The density of NaSn2As2 (R-3m) is to be brought to 5.202 g/cm³, within 0.010 g/cm³, by choosing the biaxial strain in the (0001) plane. r2SCAN calculations in VASP 6.6.1 are used. Runs can be made at -1.5, -0.75, 0, +0.75 and +1.5 % only.

The first run, at 0 %, gives 5.261 g/cm³.

The last result was too high. In general, stretching a crystal usually lowers its density. This led to +0.75 % as the next setting, with a result of 5.206 g/cm³.

The value is within the tolerance of the target, so the search stopped.